Which of the 13 crystals that contain chlorine has a band gap of 2.348 eV, within 0.100 eV, is found by calculating candidates in turn with PBEsol in Elk. The geometries come from an earlier relaxation with r2SCAN.

The mean atomic mass is already known for each candidate and is listed below.

| candidate | structure | mean atomic mass (u) |
|---|---|---|
| TiCl2 | fluorite | 39.6 |
| Cs2PtCl6 | Fm-3m | 74.8 |
| KAgCl2 | P-3m1 | 54.5 |
| NaAgCl2 | P-3m1 | 50.4 |
| InAgAsCl | P3m1 | 83.3 |
| CsCoCl3 | P6_3/mmc | 59.6 |
| NaAgCl2 | R-3m | 50.4 |
| Cs2PbCl6 | Fm-3m | 76.2 |
| Li6BrClO2 | P4/mmm | 18.9 |
| K2SnCl6 | Fm-3m | 45.5 |
| K2NaAsCl6 | Fm-3m | 38.9 |
| CsSnBrCl2 | P4/mmm | 80.5 |
| LiCdCl3 | cubic perovskite | 45.1 |

Within crystals that contain chlorine, earlier results show that candidates with a higher mean atomic mass mostly have a smaller band gap. The next candidate is chosen accordingly. First candidate: K2NaAsCl6, with 3.021 eV. Since the value exceeds the target, we move to a higher mean atomic mass and take NaAgCl2 (R-3m), whose mean atomic mass is 50.4 u. The result is 2.361 eV. This is the crystal that was looked for. The search took two runs.